Adjusting the strain along [001] under uniaxial stress to obtain a chosen volume per atom for AgTe2Se (I4/mmm)

This study searches for the strain along [001] under uniaxial stress that brings the volume per atom of AgTe2Se (I4/mmm) to 25.9 Å³, to within 0.1 Å³, using SevenNet-l3i5 calculations in SevenNet 0.13.0. Only the settings -4.5, -3, -1.5 and 0 % were available for the runs.

A first calculation at 0 % returns 26.6 Å³. At this point the result is too high. It is known that stretching a crystal usually gives it more volume. This points the search toward −1.5 %, where the value is 26.3 Å³.

A linear estimate from the last two results places the target near −3.5 %, so the next run is at −3 %, the closest available setting. It yields 26.1 Å³. From the last two runs, a linear estimate puts the target at about −4.5 %. The closest setting available is −4.5 %, and there the result is 25.9 Å³. That value is close enough to the target of 25.9 Å³, and no further runs are needed.